**Matching a wanted maximum zone-centre phonon frequency without LO shift among crystals of space group R3 that contain bromine**

We have 8 crystals of space group R3 that contain bromine and want one with a maximum zone-centre phonon frequency without LO shift of 179.4 cm⁻¹, allowing 1.0 cm⁻¹. Calculations with PBE+D3(BJ) in VASP are made for one candidate at a time.

The table below lists the mean atomic mass of each candidate, which is already known.

| candidate | mean atomic mass (u) |
|---|---|
| HfCdBr6 | 96 |
| ZnGeBr6 | 77 |
| TiPbBr6 | 92 |
| CdSnBr6 | 89 |
| ZnSnBr6 | 83 |
| BiSbBr6 | 101 |
| CdGeBr6 | 83 |
| SnPbBr6 | 101 |

To choose the next candidate, we use a trend seen in earlier results for crystals of space group R3 that contain bromine: where the mean atomic mass is higher, the maximum zone-centre phonon frequency without LO shift is mostly lower.

We begin with ZnGeBr6, for which the calculation gives 234.2 cm⁻¹. The result is above the target. We therefore try BiSbBr6, with a higher mean atomic mass of 101 u, and obtain 179.5 cm⁻¹. This value is within the tolerance, so this crystal is the one we wanted.